### The biaxial strain in the (0001) plane that gives Ti (hcp) a chosen c-axis product of resistivity and mean free path

Calculations with PBEsol, run in VASP, were used to find the biaxial strain in the (0001) plane that brings the c-axis product of resistivity and mean free path of Ti (hcp) to 9.360 ×10⁻¹⁶ Ω m², allowing a deviation of 0.030 ×10⁻¹⁶ Ω m². Calculations for this entry are available only at -2.4, -1.6, -0.8 and 0 %.

A first calculation at −0.8 % returns 9.548 ×10⁻¹⁶ Ω m². This is too high, and since a single run does not show which way to go, a second one is made at −1.6 %, giving 9.372 ×10⁻¹⁶ Ω m². This result lies within the tolerance, and the search ends.